Which of 11 crystals of three elements has a volume per atom of 21.0 Å³, within 0.4 Å³? Candidates are calculated one by one with Stillinger-Weber in LAMMPS. Each candidate comes with a known mean atomic mass, as follows:

```
candidate  structure  mean atomic mass (u)
CdHg2S3         C222                 101.6
Cd2TeSe       P6_3mc                 107.8
Cd3HgSe4        P3m1                 106.7
Cd6Te5S        P-4m2                 112.0
Zn8Se5S3         R3m                  63.4
Zn6Te5Se        P31m                  92.4
ZnHg3Se4          Cm                 122.9
Cd3HgS4           Pm                  83.3
Cd4HgTe5         I-4                 128.8
Zn4HgS5          R3m                  62.2
Zn2HgTe3        P3m1                 119.0
```

The choice rests on earlier results for crystals of three elements. There, the volume per atom is mostly larger where the mean atomic mass is higher. A first run on Cd3HgS4 returns a volume per atom of 24.9 Å³. To bring the value down, the next candidate has a lower mean atomic mass: Zn4HgS5 (62.2 u). It returns 20.8 Å³. This is the crystal that was looked for.